**Which of the crystals of space group Immm comes closest to the wanted shear modulus**

Which of 10 crystals of space group Immm has a shear modulus of 139 GPa, within 3 GPa? The shear modulus is calculated with rigid-ion Morse in LAMMPS 22 Jul 2025, one candidate at a time.

The mean nearest-neighbour distance of each candidate is known from earlier calculations and is listed below.

| candidate | mean nearest-neighbour distance (Å) |
|---|---|
| SiGe3Sn4O16 | 1.8932 |
| Ti2SiGeO8 | 1.8675 |
| SiGe2SnO8 | 1.8703 |
| Mg4ZnO5 | 2.1056 |
| SrZn2O3 | 2.1009 |
| Zr2GeSnO8 | 1.9692 |
| Mg2NiO3 | 2.1053 |
| Ti2GeSnO8 | 1.9393 |
| BaSr4O5 | 2.5707 |
| Ca2ZnO3 | 2.2341 |

Among crystals of space group Immm, a larger mean nearest-neighbour distance has mostly gone with a lower shear modulus in earlier results. The choice of candidates follows this.

The search starts with SiGe3Sn4O16, which gives 132 GPa. The value lies below the target. Next comes Ti2SiGeO8, which has a smaller mean nearest-neighbour distance, namely 1.8675 Å, and gives 140 GPa. The target was 139 GPa. This crystal meets it within the tolerance, so the search stops here.